For In5SbP4 (R3m), we search for the biaxial strain in the (11-20) plane that yields a density of 4.822 g/cm³, allowing a deviation of 0.010 g/cm³. Each trial is a calculation with GFN1-xTB in tblite. The settings available for the runs are limited to -2, -1, 0, +1 and +2 %.

The search opens with a run at 0 %, and the result is 4.881 g/cm³. The result up to this point is too high. It is known that stretching a crystal usually lowers its density, so the setting has to be shifted accordingly, and with +2 % the calculation gives 4.785 g/cm³. Drawing a straight line through the two latest results, we expect the target near +1.2 %. We therefore run at +1 %, the closest setting available, and obtain 4.842 g/cm³. No available setting reaches the target. The two neighbouring settings +1 % and +2 % bracket 4.822 g/cm³, yet both results miss it by more than the tolerance. Of these, +1 % comes closest with 4.842 g/cm³, and a linear interpolation places the target at about +1.4 %.